To find the number of layers at which SnS2 (P6_3mc) has a band gap of 1.436 eV (within 0.020 eV), I did a series of LDA runs with PySCF. I should mention that the crystal structures were relaxed beforehand with PBE+D3(BJ), not with the method used here. The calculations can only be run at 1, 2, 3 and 4 layers.

To begin with I did a run at 2 layers and got 1.291 eV. This falls short of the target. With only one point it is unclear in which direction to move, so the next run was at 1 layer, which gave 1.425 eV. That falls within the tolerance, so no further runs were needed.